**Dependence of the uniaxial stress of Ni2Pt4Ge3 (Amm2) on strain along [001] under uniaxial stress**

This section determines, by PBEsol calculations in VASP 6.6.1, the strain along [001] under uniaxial stress for which the uniaxial stress of Ni2Pt4Ge3 (Amm2) is 0.4 GPa, within 0.1 GPa. Results may be obtained at -1, -0.5, +0.5 and +1 %, but not at intermediate or other settings.

The initial run is made at −1 % and gives −0.8 GPa. At this stage the result was too low. It is known that more stretching needs more tensile stress. Accordingly, the search moved to +0.5 %, where the calculated value was 0.4 GPa. As this is within the tolerance of the target value, no further runs were made. The search required two runs.